I sought, among 10 sheets that contain nitrogen, a crystal with an in-plane Young's modulus of 103.5 N/m within 5.0 N/m. The in-plane Young's modulus was computed with PET-OMAD-S in UPET, one candidate at a time.

Earlier calculations provide the mean nearest-neighbour distance of every candidate, and I collect them here.

| candidate | mean nearest-neighbour distance (Å) |
|---|---|
| Al3BN4 | 1.621 |
| BN | 1.445 |
| AlB3N4 | 1.496 |
| GaN | 1.839 |
| HfIN | 2.430 |
| Ge2BrN | 2.165 |
| Pb2BrN | 2.448 |
| HfBrN | 2.360 |
| Sn2BrN | 2.370 |
| AlN | 1.801 |

To choose among the candidates, I rely on a trend seen in earlier results for sheets that contain nitrogen: where the mean nearest-neighbour distance is larger, the in-plane Young's modulus is mostly lower. For Pb2BrN, the first candidate, I obtain 37.7 N/m. Too low. The next choice is therefore Ge2BrN, with a smaller mean nearest-neighbour distance of 2.165 Å. Its result is 76.4 N/m. As the value is too low, I went on to GaN, whose mean nearest-neighbour distance of 1.839 Å is smaller. The calculation gives 105.3 N/m. With this, I have found the crystal sought. The search took three runs.